Strain along [010] under uniaxial stress needed for the target band gap of Al3GaAs2P2 (Pm)

Goal: the strain along [010] under uniaxial stress at which the band gap of Al3GaAs2P2 (Pm) reaches 1.261 eV, within 0.030 eV. Calculations with PBEsol in VASP answer this. At present, runs can be done only at -4.5, -3, -1.5 and 0 %.

The first result, at 0 %, is 1.310 eV.

Result of the first run: too high, at the end of the range of settings. The search therefore continues on the one remaining side, with -1.5 %, which gives 1.173 eV.

Neither -1.5 % nor 0 %, adjacent among the available settings, comes within tolerance of the target, although 1.261 eV lies between their results. The nearer one is 0 % (1.310 eV). Interpolating linearly, the target would be reached at about -0.5 %.